At which share of Zr replaced by Ti does the volume per atom of ZrSeS (P6_3mc) come to 21.364 Å³, within 0.200 Å³? Calculations with rVV10, performed in the unnamed code, are used to answer this. Only the following settings can be evaluated: 0, 25, 50, 75 and 100 %.

The first run, at 50 %, gives 23.139 Å³. This is above the target. As a single run does not show in which direction to move, a second run is made at 75 %. It gives 22.250 Å³. The linear estimate based on the last two runs is approximately 100 %. The closest setting that can be used is 100 %, and it yields 21.343 Å³. The result is close enough to the target, and the search stops after three runs.